Searching among crystals that contain gadolinium for a chosen volume per atom

Here the search runs over 8 crystals that contain gadolinium: the aim is a volume per atom of 13.4 Å³, within 0.1 Å³, and each candidate is calculated on its own with rigid-ion Morse in LAMMPS 22 Jul 2025.

For every candidate, the mean atomic mass is known in advance:

```
candidate	structure	mean atomic mass (u)
Gd2Sn2O7	Fd-3m	60.36
Gd2O3	C2/m	72.50
GdScO3	P-3m1	50.04
Gd2O3	R-3c	72.50
GdAlO3	R-3c	46.45
Gd2O3	P6/mmm	72.50
Gd2O3	P-3m1	72.50
Gd2O3	Ia-3	72.50
```

Among crystals that contain gadolinium, a higher mean atomic mass has usually gone hand in hand with a larger volume per atom. That pattern steers the search.

We start with GdAlO3, which gives 10.7 Å³.

Too low, so we turn to a higher mean atomic mass, choosing GdScO3 (50.04 u), which gives 13.1 Å³.

Since the value is below the target, a crystal with a higher mean atomic mass comes next. Gd2Sn2O7, whose mean atomic mass is 60.36 u, yields 13.4 Å³.

That settles it: this is the crystal that meets the target of 13.4 Å³.